There are 10 crystals of space group P6_3mc that contain oxygen to choose from. We want one whose maximum zone-centre phonon frequency without LO shift is 742.70 cm⁻¹, to within 20.00 cm⁻¹. The maximum zone-centre phonon frequency without LO shift is calculated for each candidate in turn, with SevenNet 0.13.0 at the SevenNet-l3i5 level.

We already have volumes per atom for all candidates from earlier calculations. They are listed below.

```
candidate	volume per atom (Å³)
VAlO4	21.717
SnSiO4	22.762
MgCd4O5	16.163
SiGe6O8	17.068
TiSiO4	20.988
AlNO4	15.329
Mg2Hf3O8	12.646
SiPb6O8	20.863
Mg2Ge3O8	10.691
ZnO	12.402
```

Among crystals of space group P6_3mc that contain oxygen, a larger volume per atom mostly goes with a higher maximum zone-centre phonon frequency without LO shift. This comes from earlier results. It helps us pick the next candidate. The first candidate is AlNO4. Its maximum zone-centre phonon frequency without LO shift comes out as 1190.42 cm⁻¹. Too high. We move to a smaller volume per atom and try Mg2Ge3O8 (10.691 Å³). The result is 733.40 cm⁻¹. This crystal meets the target of 742.70 cm⁻¹ within the tolerance. We stop here, after two runs.